This section searches 15 crystals of three elements for one whose bulk modulus is 86.5 GPa, within 7.0 GPa. Each candidate is calculated separately with r2SCAN+D3(BJ)-ATM in the unnamed plane-wave code. Values of formation energy from earlier calculations are available for all candidates and are given below.

```
candidate  structure  formation energy (eV/atom)
In2SbP         P-4m2                       -0.23
Mg2SnO4       spinel                       -2.52
SnSiO4         F-43m                       -2.14
LaGaAu      P6_3/mmc                       -0.85
In4SbAs3       P-43m                       -0.31
MoTeSe           R3m                       -0.50
Al3Sb2As        P3m1                       -0.31
In4SbN3        P-43m                        0.20
Hg4TeSe3       P-43m                       -0.22
Na3LiH4        Pm-3m                       -0.32
In2SeS        Pmn2_1                       -0.70
AlInO3           R3c                       -2.56
ZrHfO4          Cmmm                       -3.75
ScAlO3           R3c                       -3.58
Mo4Te3Se5         Pm                       -0.57
```

Among crystals of three elements, earlier calculations indicate that those with a higher formation energy generally have a lower bulk modulus, and the selection was made on this basis.

Starting with In2SbP, the calculated value is 55.9 GPa.

To raise the result, a candidate with a lower formation energy is selected: LaGaAu (-0.85 eV/atom), giving 81.8 GPa.

Its value lies within the tolerance, and it is thus the crystal sought.